Looking through titanium-doped crystals that contain nitrogen for a given change in volume per atom

Which of 11 titanium-doped crystals that contain nitrogen has a change in volume per atom of 1.1 %, within 0.1 %? We calculate the change in volume per atom for one candidate at a time with r2SCAN in the unnamed code.

From earlier calculations, the distance to the site's neighbours of each candidate is already known, and the table below lists these values.

<table>
<tr><th>candidate</th><th>crystal structure</th><th>defect</th><th>mean distance to neighbours (Å)</th></tr>
<tr><td>AlGa2N3</td><td>Imm2</td><td>Ti-doped, cell of 30 atoms</td><td>2.003</td></tr>
<tr><td>MoN</td><td>WC type</td><td>Ti-doped, cell of 36 atoms</td><td>2.150</td></tr>
<tr><td>VWN2</td><td>Pmm2</td><td>Ti-doped, cell of 32 atoms</td><td>2.134</td></tr>
<tr><td>Ta2Nb3N5</td><td>P-6m2</td><td>Ti-doped, cell of 40 atoms</td><td>2.214</td></tr>
<tr><td>Zr5C3N2</td><td>R-3m</td><td>Ti-doped, cell of 30 atoms</td><td>2.266</td></tr>
<tr><td>Sc5GaN6</td><td>P-3m1</td><td>Ti-doped, cell of 48 atoms</td><td>2.162</td></tr>
<tr><td>Hf5N4</td><td>R-3m</td><td>Ti-doped, cell of 36 atoms</td><td>2.242</td></tr>
<tr><td>ScAlInN3</td><td>P-3m1</td><td>Ti-doped, cell of 48 atoms</td><td>2.175</td></tr>
<tr><td>Hf3N4</td><td>I-43d</td><td>Ti-doped, cell of 28 atoms</td><td>2.286</td></tr>
<tr><td>Sc3AlN4</td><td>R-3m</td><td>Ti-doped, cell of 32 atoms</td><td>2.144</td></tr>
<tr><td>ZrN</td><td>rock salt</td><td>Ti-doped, cell of 32 atoms</td><td>2.243</td></tr>
</table>

To choose the next candidate, we rely on a trend seen in earlier results for titanium-doped crystals that contain nitrogen: a larger distance to the site's neighbours mostly comes with a smaller change in volume per atom.

For the first candidate, Ti-doped Hf3N4, the calculation gives −0.9 %. Too low, so we move to a smaller distance to the site's neighbours and try Ti-doped Sc3AlN4 (2.144 Å). Its result is −1.4 %. The rule of thumb fails for Ti-doped Sc3AlN4, whose result lies further from the target. So the distance to the site's neighbours is not all that counts. We continue. To bring the result up, we choose Ti-doped AlGa2N3, whose distance to the site's neighbours is smaller at 2.003 Å. The calculation gives 1.1 %. This is the crystal we were looking for, and the search ends here.